### Finding a crystal with a given density among crystals that contain germanium

The question is which of 10 crystals that contain germanium has a density of 8.836 g/cm³, within 0.200 g/cm³. The density is calculated for one candidate at a time, with WC in GPAW.

The mean atomic mass of all candidates is already available. It is listed below.

| candidate | mean atomic mass (u) |
|---|---|
| NaGeNO (R3m) | 31.4 |
| LaRh2Ge2 (I4/mmm) | 98.0 |
| NbMoGe4 (P4/mmm) | 79.9 |
| LaNi2Ge2 (I4/mmm) | 80.3 |
| SrGe2PbO6 (Fm-3m) | 53.6 |
| Si3Ge2C3 (Fmm2) | 33.2 |
| TiGeO3 (cubic perovskite) | 33.7 |
| Ti2GePbO6 (P4mm) | 47.2 |
| Si3Ge (P3m1) | 39.2 |
| GeSe (CsCl type) | 75.8 |

Within crystals that contain germanium, crystals with a higher mean atomic mass mostly show a higher density. This comes from earlier results. It guides which candidate we try.

We start with Ti2GePbO6. The calculation gives 6.074 g/cm³. The value lies below the target. So the next candidate should have a higher mean atomic mass. We take GeSe, whose mean atomic mass is 75.8 u. The result is 6.380 g/cm³. This is below the target. A higher mean atomic mass should help. LaNi2Ge2 has a mean atomic mass of 80.3 u, and its result is 7.840 g/cm³. Since the result is too low, the next candidate has a higher mean atomic mass. It is LaRh2Ge2, whose mean atomic mass is 98.0 u. The calculation gives 8.849 g/cm³. This is within the tolerance of the target. This crystal is the one we were looking for.